The formation energy of crystals that contain titanium: locating a chosen value

Here 12 crystals that contain titanium are searched for a formation energy of -0.48 eV/atom, within 0.10 eV/atom, with one candidate at a time calculated by rVV10 in the unnamed plane-wave code.

The volume per atom of each candidate is known from earlier calculations and is listed below.

```
candidate    structure  volume per atom (Å³)
Ti3WTe2Se5S       P3m1                  23.2
ZrTiSe4           C2/m                  24.3
TiNb3O8           P2/m                  11.8
TiSn2Te2S4        C2/m                  26.5
TiSn2TeSeS4         Cm                  25.2
Ti2Si4C5          R-3m                  11.0
TiVTe4            P2/m                  27.2
TiTa3O8           P2/m                  11.9
TiMo3S8          P-6m2                  18.8
TiSn3Se3S5        P3m1                  23.9
TiWMo2Te8         Pmm2                  26.9
TiV3O8            P2/m                  10.2
```

Earlier results for crystals that contain titanium show that those with a larger volume per atom mostly have a higher formation energy, which guides the choice among these candidates. The search starts with TiWMo2Te8, which gives -0.19 eV/atom. Too high a result calls for a smaller volume per atom, and TiSn2TeSeS4, with 25.2 Å³, gives -0.61 eV/atom. Taking a straight line through the last two results, a volume per atom of about 25.7 Å³ should meet the target. This makes TiSn2Te2S4, at 26.5 Å³, the next choice, and it gives -0.54 eV/atom. Since this is within the tolerance of the target value, this crystal is the one that was looked for, found after three runs.